## Search for a target density in a set of crystals of three elements

The aim is to find, among 13 crystals of three elements, a crystal whose density is 3.156 g/cm³ to within 0.300 g/cm³. Candidates are calculated one after another using PBE in GPAW. The mean atomic mass of each candidate is already known and is listed below.

| candidate | structure | mean atomic mass (u) |
|---|---|---|
| Ge2SiN4 | P2_1/m | 32.8 |
| Ge2Bi2Te5 | Cm | 133.5 |
| GaMo6As | Pm-3 | 90.0 |
| ReBC | P6_3mc | 69.7 |
| Cd6TeS5 | P3m1 | 80.2 |
| Cs2PbO3 | Cmc2_1 | 86.8 |
| HfIrSi2 | Pmma | 106.7 |
| K2NiF4 | I4/mmm | 30.4 |
| Ti2WC3 | I4/mmm | 52.6 |
| Nb3Zn4W3 | Amm2 | 109.2 |
| Cu4SnSb10 | R3m | 106.0 |
| Cd2PbO4 | I4/mmm | 70.9 |
| Si5Ge8Sn3 | Cm | 67.3 |

For crystals of three elements, previous results indicate that the density is mostly higher where the mean atomic mass is higher. The choice of candidates is guided accordingly.

The first result, for HfIrSi2, is 11.037 g/cm³. Since the value exceeds the target, the next candidate has a lower mean atomic mass. This is K2NiF4 (30.4 u), which yields 3.208 g/cm³. This candidate satisfies the target within the tolerance, which completes the search after two runs.